The aim was a mean nearest-neighbour distance of 2.180 Å for Co2PF (R-3m), within 0.001 Å, by varying the pressure. Calculations used LDA in CP2K. Only 0, 2, 4 and 6 GPa are available as settings for the runs.

At 4 GPa, the result is 2.184 Å. It is known that pressure usually brings the atoms closer together. The result so far was too high, so the next setting was 6 GPa. This gave 2.179 Å.

This lies within the tolerance, which ends the search after two runs. Interpolated between runs, 2.180 Å is reached at about 5.60 GPa.